Find the strain along [010] under uniaxial stress for which the maximum zone-centre phonon frequency without LO shift of GaInN2 (Pmc2_1) is 649.8 cm⁻¹, to within 0.4 cm⁻¹. The maximum zone-centre phonon frequency without LO shift comes from PBEsol calculations in VASP. The available settings are -1.5, -0.75, 0, +0.75 and +1.5 %. There are no runs at any other setting.

Starting point: +1.5 %, which gives 642.2 cm⁻¹. Too low at an extreme setting means the search can only move one way. The next run uses 0 % and returns 646.5 cm⁻¹. Draw a straight line through the last two points: it hits the target near −1.15 %. We take −1.5 %, the closest setting, and get 650.8 cm⁻¹. The target lies between the results at −1.5 % and 0 %, so next is −0.75 %, between the two. It gives 648.9 cm⁻¹. The search ends without a match. The target of 649.8 cm⁻¹ falls between the results for −1.5 % and −0.75 %, which are neighbours, but both miss the tolerance. −0.75 % comes closest with 648.9 cm⁻¹. Interpolating linearly gives about −1.11 % for the target.